ZrHfTi2O8 (C222): finding the biaxial strain in the (001) plane that gives the wanted density

Runs with PET-MAD-S 1.6 in UPET are used to pin down the biaxial strain in the (001) plane at which the density of ZrHfTi2O8 (C222) equals 5.17 g/cm³, to within 0.01 g/cm³. Only 0, +1.5, +3 and +4.5 % are on offer as run settings.

Starting at 0 %, the result is 5.34 g/cm³. Current result too high. Physically, stretching a crystal usually lowers its density. That points towards +1.5 %, which returns 5.28 g/cm³.

A straight line through the last two runs reaches the target at about +4.3 %. The nearest setting available is +4.5 %, which gives 5.17 g/cm³. Inside the tolerance, so no further runs are needed. Three runs in all.